This search covers 13 crystals that contain cadmium. The goal is a band gap of 0.45 eV within 0.10 eV, and we calculate candidates one at a time using PBE in GPAW. The crystal structures used here had been relaxed beforehand with PBEsol.

The table below lists the mean atomic mass of each candidate, which is already known.

```
candidate     structure  mean atomic mass (u)
ZnAl4CdO8         F-43m                    30
CdSnS2           P4/mmm                    74
MgCdO2           P4/mmm                    42
Sr2CdWO6          Fm-3m                    57
Zn2Cd2TeSeS2       Fmm2                    78
CdO            wurtzite                    64
MgCd3Se2S2         Cmm2                    73
Cd2TeSe             R3m                   108
CdAg2          P6_3/mmc                   109
MgSc2In2CdO8         Pm                    42
CdSnPbSe3          I4mm                   113
Ti4CdP4S         I4/mmm                    46
MgCd3Sn4O8         P3m1                    60
```

Past results for crystals that contain cadmium point the way: a higher mean atomic mass has mostly come with a smaller band gap, and the choice follows from that.

To start, we calculate Ti4CdP4S and get 0.00 eV.

Below the target. ZnAl4CdO8 has a lower mean atomic mass, 30 u, and gives 3.27 eV.

The value lies above the target, and MgCdO2, whose mean atomic mass of 42 u is higher, is tried next. The result is 0.41 eV.

This crystal meets the requirement, which finishes the search after three runs.